Which of 10 films with (110) faces has an ionisation energy of 5.773 eV within 0.090 eV? To answer this, candidates were calculated one after another using PBEsol as implemented in VASP.

Earlier calculations provide the band gap for every candidate. These values are collected in the following table.

```
candidate     crystal structure                     film  band gap (eV)
MgSe(110)           zinc blende                    4.2 Å            3.1
InP(110)                      –    8 Å, P at the surface            1.3
GaN(110)            zinc blende                   14.6 Å            1.6
PtSnTe4(110)               Imma                    5.7 Å            0.5
BN(110)                       –    8 Å, B at the surface            2.3
CsRb2I3(110)                  –  10 Å, Rb at the surface            3.0
CaGeN2(110)               I-42d                    3.8 Å            1.6
Sc4GaN5(110)               C2/m                    8.9 Å            0.8
Li2SiO3(110)             Cmc2_1                   14.0 Å            4.4
ZrSiO4(110)                   –    9 Å, O at the surface            4.3
```

Among films with (110) faces, a larger band gap has in earlier results mostly gone with a higher ionisation energy. The selection of candidates was guided accordingly.

1. We began with MgSe(110), obtaining an ionisation energy of 6.475 eV.
2. This is too high, so a crystal with a smaller band gap was chosen next: BN(110), with a band gap of 2.3 eV. It gives 6.605 eV.
3. The calculation for BN(110) runs counter to the rule of thumb, indicating that factors other than the band gap also play a role. As the result exceeds the target, we turned to InP(110), whose band gap is smaller (1.3 eV). The calculated value is 5.225 eV.
4. Being below the target, this result points to a larger band gap. GaN(110), with 1.6 eV, was therefore calculated next and gives 5.821 eV.

The search thus ends with this crystal, whose value agrees with the target of 5.773 eV within the tolerance.